**Finding the strain along [1-100] under uniaxial stress that sets the minimum direct gap of HfSn3S8 (R-3m)**

This search looks for the strain along [1-100] under uniaxial stress at which HfSn3S8 (R-3m) has a minimum direct gap of 0.736 eV, within 0.005 eV. Each run uses PBE in VASP. Runs are available only at -1.5, -1, -0.5 and 0 %.

The first setting is 0 %. It gives 0.804 eV. The starting setting was the most extreme one available. Its value exceeded the target. Settings on the far side do not exist, so the search moved the other way. With -1 %, the value is 0.739 eV. This is within the tolerance of the target, so the search stops.